Finding the right strain along [0001] under uniaxial stress for the volume per atom of SrSnO3 (R-3)

The volume per atom of SrSnO3 (R-3) should come to 14.54 Å³, within 0.01 Å³. The question is which strain along [0001] under uniaxial stress achieves this, and PBEsol calculations in GPAW 26.7.0 settle it. Runs were possible at a fixed set of values, namely -3, -2, -1 and 0 %.

A first run at -2 % returns 14.45 Å³.

The value stands too low at this point. Because stretching a crystal usually gives it more volume, the right move is clear. The search goes to -1 %. There it finds 14.54 Å³. This result is close enough to the target of 14.54 Å³. The search is over after two runs.